Sought: the biaxial strain in the (001) plane that gives Cu7AgO4 (C2/m) a band gap of 0.44 eV, within 0.01 eV. All runs were made with PBEsol in VASP. No settings other than 0, +1.5, +3 and +4.5 % were considered in the calculations.

The first run, at 0 %, gives 0.52 eV. A value that was too high was obtained in the first run, which used one of the two extreme settings. The remaining candidates all lay on one side, and +1.5 % was taken next. The result was 0.50 eV. The direction of the last step was correct, but the step was too small. A run at +4.5 %, further in the same direction, gives 0.44 eV. This value lies within the tolerance, so the search was concluded after three runs.